Goal: a density of states near the Fermi level of 0.930 states/eV per atom for ScTaMo2 (P2/m), within 0.007 states/eV per atom, by choice of biaxial strain in the (001) plane. The runs are done with PBE in CP2K. The calculations can be set up for the following settings and no others: -2, -1, 0, +1 and +2 %.

A first run at +2 % returns 1.014 states/eV per atom.

The first result, taken at an end of the range, was too high. This leaves only one direction open. Running with +1 % gives 0.983 states/eV per atom.

A straight line through the last two runs reaches the target at about -0.7 %. The nearest available setting is -1 %, which gives 0.916 states/eV per atom.

Between -1 % and +1 % the target must be reached, so 0 % comes next. It gives 0.951 states/eV per atom.

Both neighbouring settings, -1 % and 0 %, miss the tolerance, although the target of 0.930 states/eV per atom lies between their results. The search therefore reports -1 % as the closest, with 0.916 states/eV per atom. Interpolating linearly between the two results gives an estimate of about -0.6 %.